### A search among crystals of four elements for a wanted value of mean nearest-neighbour distance

The question is which of 9 crystals of four elements has a mean nearest-neighbour distance of 2.25 Å, within 0.02 Å. The mean nearest-neighbour distance was calculated for one candidate at a time, with MACE-MPA-0 in MACE 0.3.16. Below, the candidates are listed with their mean atomic mass, known in advance.

```json
[
  {"candidate": "ZrSn2Pb3O9", "structure": "P4/mmm", "mean atomic mass (u)": 73},
  {"candidate": "Zr2VCN2", "structure": "I4mm", "mean atomic mass (u)": 46},
  {"candidate": "Sc3GaIn2N6", "structure": "C2/m", "mean atomic mass (u)": 43},
  {"candidate": "Cs2Li2SiO4", "structure": "P-1", "mean atomic mass (u)": 41},
  {"candidate": "La2ScAlO6", "structure": "I4/m", "mean atomic mass (u)": 45},
  {"candidate": "Ba2TiPbO6", "structure": "P4mm", "mean atomic mass (u)": 63},
  {"candidate": "CuAgPdSn", "structure": "F-43m", "mean atomic mass (u)": 99},
  {"candidate": "Al3GaB2As6", "structure": "Cm", "mean atomic mass (u)": 52},
  {"candidate": "EuBi2BrO4", "structure": "P4/mmm", "mean atomic mass (u)": 89}
]
```

As a guide, earlier results for crystals of four elements suggest that a higher mean atomic mass usually goes with a larger mean nearest-neighbour distance, and candidates are chosen on that basis.

The first candidate is Zr2VCN2, with a calculated mean nearest-neighbour distance of 2.16 Å.

The value is too low. Moving to a higher mean atomic mass, the next candidate was Ba2TiPbO6, with 63 u, and it gave 2.17 Å.

Since the result is below the target, I chose a crystal with a higher mean atomic mass, namely ZrSn2Pb3O9 (73 u), which gave 2.24 Å.

This crystal is accordingly the one that was being looked for, and no further candidates need to be examined.